Using LDA in CP2K 2026.2, candidates among 9 crystals that contain aluminium are calculated one by one until one has a formation energy within 0.04 eV/atom of -0.24 eV/atom. The volume per atom of each candidate is known from earlier calculations:

| candidate | volume per atom (Å³) |
|---|---|
| AlCo (CsCl type) | 10.839 |
| ZrTiAl6 (P4/nmm) | 15.723 |
| AlN (P4_2/mnm) | 10.568 |
| LaAlGa (P-6m2) | 23.181 |
| YAlIn2N4 (Ama2) | 14.306 |
| Al2GaInSb4 (P-4m2) | 29.481 |
| Al3Ga5Sb3As5 (P3m1) | 24.390 |
| AlIn5Bi6 (P-4m2) | 28.393 |
| AlGa (Cmmm) | 16.725 |

Among crystals that contain aluminium, a larger volume per atom has mostly gone with a higher formation energy in earlier results, so the search uses this as a guide. Candidate one, AlIn5Bi6, has a formation energy of 0.02 eV/atom. That is too high, so a crystal with a smaller volume per atom comes next: Al3Ga5Sb3As5, with a volume per atom of 24.390 Å³. It gives -0.26 eV/atom. That matches the target of -0.24 eV/atom, and the search stops after two runs.